For W3MoO12 (Pmm2), the strain along [010] under uniaxial stress is varied until the volume per atom comes to 14.45 Å³ within 0.01 Å³. Runs use VASP with PBE. Only the settings -2.4, -1.2, 0, +1.2 and +2.4 % are available for runs.

At −1.2 %, the first calculation gives 14.34 Å³. So far the value is too low. Given that stretching a crystal usually gives it more volume, 0 % is run next and produces 14.38 Å³. A straight line through the last two runs reaches the target at about +2.1 %. The nearest available setting, +2.4 %, gives 14.45 Å³. The run at +2.4 % gives 14.45 Å³, which meets the target of 14.45 Å³. The search took three runs.